Which of 15 crystals of three elements has a minimum direct gap of 5.309 eV? A deviation of up to 0.100 eV is accepted. The minimum direct gap is computed with PBEsol in GPAW, for one crystal after another. The calculations start from structures that had already been relaxed with PBE. The mean atomic mass of every candidate is already known and is listed below.

```
candidate	structure	mean atomic mass (u)
La2CrO6	I-42m	47.3
ScPO4	I-4	23.3
BaPSe3	P2_1/c	81.0
MgHfO3	R3c	50.2
Sc2InN3	P-3m1	41.1
ZnCd5Se6	R3	91.8
Si2GeN4	Pm	26.4
GeSnO4	F-43m	42.6
ZrTi3O8	Pm	30.2
ScGaO3	R32	32.5
ZrTiO4	P4/nbm	33.8
ZrGeO4	P2_12_12	38.0
Al2AsP	R3m	40.0
Mg3CdS4	P3m1	39.2
ZrHfO4	Cmmm	55.6
```

The choice of candidates is guided by earlier results for crystals of three elements. In these, the minimum direct gap is mostly smaller when the mean atomic mass is higher. The search starts with BaPSe3. The result is 2.088 eV. This result is too low. The next candidate therefore has a lower mean atomic mass. It is ScGaO3, with a mean atomic mass of 32.5 u. Its result is 3.624 eV. The value falls short of the target. A crystal with a lower mean atomic mass is chosen next: Si2GeN4, at 26.4 u. It gives 3.619 eV. The result for Si2GeN4 does not follow the rule of thumb. It lies further from the target. Other factors besides the mean atomic mass matter. Since the value is too low, the next crystal needs a lower mean atomic mass. ScPO4 has a mean atomic mass of 23.3 u. Its calculated value is 5.313 eV. This is the crystal the search was looking for. It was found after four runs.